### Finding the strain along [001] under uniaxial stress at which Ta5Nb (P2/m) reaches a target density

In this protocol the strain along [001] under uniaxial stress is varied until the density of Ta5Nb (P2/m), calculated with PET-MAD-S 1.6 in UPET 0.3.1, matches 15.156 g/cm³ within 0.008 g/cm³. Runs are available at -2.4, -1.2, 0, +1.2 and +2.4 % and at no other setting.

We begin at 0 %, where the calculation yields 15.190 g/cm³.
As the current result is too high and stretching a crystal usually lowers its density, the search continues on the side this indicates, with +2.4 %. That run gives 15.109 g/cm³.
Fitting a straight line to the last two results suggests a setting of about +1.0 %. The run at +1.2 %, which is closest to this estimate, gives 15.152 g/cm³.
That is close enough to the target, so the search stops at this point, having taken three runs.